# Search for the strain along [0001] under uniaxial stress that gives CaZn2P2 (P-3m1) the wanted volume per atom

At which strain along [0001] under uniaxial stress does the volume per atom of CaZn2P2 (P-3m1) reach 19.395 Å³, within 0.020 Å³? This was determined with PET-OMat-S calculations in UPET 0.3.1. Runs are restricted to -3, -2, -1 and 0 %.

The first run, at -3 %, gives 19.035 Å³. So far the result is too low, and stretching a crystal usually gives it more volume. The search therefore moves to -2 %, where the value is 19.151 Å³. Next, 0 % is chosen as the available setting nearest to +0.1 %, where a straight line through the last two results meets the target. It gives 19.399 Å³. This lies within the tolerance, so the search ends here.